### Selecting a candidate by minimum direct gap from crystals that contain oxygen

This memo reports a search among 9 crystals that contain oxygen for one with a minimum direct gap of 2.0 eV, to within 0.2 eV. Candidates are calculated one after another with r2SCAN+D4 using the unnamed code.

Each candidate's mean atomic mass is available beforehand, as listed here.

| candidate | structure | mean atomic mass (u) |
|---|---|---|
| SiO2 | C222_1 | 20.0 |
| HC5SIO | P2_1/c | 26.2 |
| SiO2 | P4_2/mnm | 20.0 |
| Mg3ZnO4 | Cmmm | 25.3 |
| KBiO2 | P4mm | 70.0 |
| MgO | wurtzite | 20.2 |
| KClO3 | P2_1/m | 24.5 |
| MgGaInO4 | Imma | 39.0 |
| CdO2 | Pa-3 | 48.1 |

For crystals that contain oxygen, earlier results link a higher mean atomic mass to a smaller minimum direct gap in most cases. The choice of candidates follows that trend.

KBiO2 was calculated first and gives 1.6 eV.

Next, CdO2, picked for its lower mean atomic mass of 48.1 u because the last value was too low. It returns 2.0 eV.

Target of 2.0 eV met. This crystal is the one the search was after.